What biaxial strain in the (001) plane gives ZnCd2Hg3Te3S3 (Cm) the wanted in-plane stress

For ZnCd2Hg3Te3S3 (Cm) I look for the biaxial strain in the (001) plane that brings the in-plane stress to -0.87 GPa, give or take 0.09 GPa, using r2SCAN in the unnamed plane-wave code. My calculations are restricted to -1, -0.5, +0.5 and +1 %, so the answer has to come from those runs.

Starting point: +0.5 %, giving 0.42 GPa.

The value so far is too high. Since more stretching needs more tensile stress, I moved to -1 %, which gives -0.87 GPa.

Close enough to -0.87 GPa. I stop the search after two runs.